# Dependence of the density of MgZn3O4 (I-42m) on biaxial strain in the (100) plane

A search was made for the biaxial strain in the (100) plane that brought the density of MgZn3O4 (I-42m) to 4.935 g/cm³, within 0.008 g/cm³, using calculations with PET-OMat-S+D3(BJ) in UPET 0.3.1. Only the settings -3, -1.5, 0, +1.5 and +3 % were accessible to the calculations.

At +3 %, the initial calculation yielded 4.834 g/cm³. The current value was too low, and because stretching a crystal usually lowers its density, the search turned to the side this implied. At +1.5 % the result was 4.858 g/cm³. A straight line through the last two results reached the target at about -3.3 %. The nearest available setting was -3 %, which gave 4.989 g/cm³. From a linear estimate based on the last two runs, the target was expected at about -1.1 %. The next run, at -1.5 %, gave 4.935 g/cm³. This value satisfied the tolerance set for the target, and the search finished after four runs in total.

The runs were made in the order shown in the table below.

```
strain (%)	density (g/cm³)
3	4.834
1.5	4.858
-3	4.989
-1.5	4.935
```